This search asks which pressure gives SnGeSiC (Cm) a density of 5.94 g/cm³, within 0.06 g/cm³. The calculations are done with PBEsol in GPAW. Runs can be done at 0, 5, 10 and 20 GPa, but not at any setting in between or beyond.

A first calculation at 0 GPa yields 5.35 g/cm³. The value we have is too low, and we know that pressure raises the density. That points us to 5 GPa. This run gives 5.68 g/cm³. Drawing a straight line through the last two points puts the target near 8.9 GPa, so we run at 10 GPa, the closest setting available, and get 5.96 g/cm³. That meets the target of 5.94 g/cm³. The search is complete after three runs.